Screening crystals of space group P2_1/m by volume per atom

Using VASP with PBE, we calculate the volume per atom of 10 crystals of space group P2_1/m, one at a time, looking for a value of 28.00 Å³ within 0.50 Å³.

The mean atomic mass needs no calculation, as it is known for all candidates. It is shown in the table below.

```
candidate	mean atomic mass (u)
Cu2Mo	74
Sb	122
Ba	137
Ti	48
RbHO	34
NaOs	107
BaLi2S2	43
Mg4S	26
LiSm	79
PtICl	119
```

In earlier results for crystals of space group P2_1/m, crystals with a higher mean atomic mass have usually had a larger volume per atom. The search makes use of this trend.

Our first candidate, RbHO, gives 18.09 Å³. Too low. A higher mean atomic mass should help, so Cu2Mo is next, with a mean atomic mass of 74 u. It gives 13.71 Å³. This result for Cu2Mo goes against the rule of thumb, moving away from the target. The mean atomic mass is evidently not the only factor, so the search goes on. Since the value is too low, we try PtICl, whose mean atomic mass is higher at 119 u. The result is 28.18 Å³. This crystal meets the requirement, so no further candidates need to be checked.